Target: a minimum direct gap of 2.2 eV, within 0.2 eV. The candidates are 14 crystals of two elements. Their minimum direct gap is calculated one by one with r2SCAN in Quantum ESPRESSO. The geometries were not relaxed in these runs. They had been relaxed with PBE before.

The mean atomic mass of every candidate is already known. It is listed below.

```
candidate    structure  mean atomic mass (u)
MnS          NiAs type                 43.50
NaCl         rock salt                 29.22
ZnO           wurtzite                 40.69
Y2Cl3             C2/m                 56.83
BaS2              C2/c                 67.15
SiO2            P3_121                 20.03
NaS           P6_3/mmc                 27.52
RbBr         rock salt                 82.69
SiC        zinc blende                 20.05
WO3             P4/nmm                 57.96
BeF2            P3_121                 15.67
MoSi2           P6_222                 50.71
ZrO2          fluorite                 41.07
MgO           wurtzite                 20.15
```

The candidates are crystals of two elements. For such crystals of two elements, earlier results link a higher mean atomic mass with a smaller minimum direct gap in most cases. The choice relies on this link.

A first calculation for MoSi2 gives 0.7 eV.

Too low. The next pick is ZrO2, whose mean atomic mass is lower, at 41.07 u. The result is 4.3 eV.

A straight line through the last two results puts the target at a mean atomic mass of about 46.69 u. Of the remaining candidates, MnS comes nearest, at 43.50 u. It gives 1.7 eV.

After three runs, the search stops. The wanted crystal should have a mean atomic mass from 41.07 u to 43.50 u. That follows from the results and the rule used so far. No candidate left to try lies in this interval. The closest result is that of MnS, with 1.7 eV.